At which biaxial strain in the (0001) plane does the density of ScZnAlO4 (R3m) reach 4.620 g/cm³, within 0.007 g/cm³? Calculations with rigid-ion Morse in LAMMPS answer this. Only the settings -3, -2, -1 and 0 % are available for runs.

At 0 %, the first calculation gives 4.483 g/cm³. With the value too low, the search moves toward -2 % because stretching a crystal usually lowers its density. That run gives 4.572 g/cm³. The last two runs give a linear estimate of about -3.1 %, so the next run is at -3 %, the nearest available setting. It gives 4.619 g/cm³. The tolerance is met, which completes the search after three runs.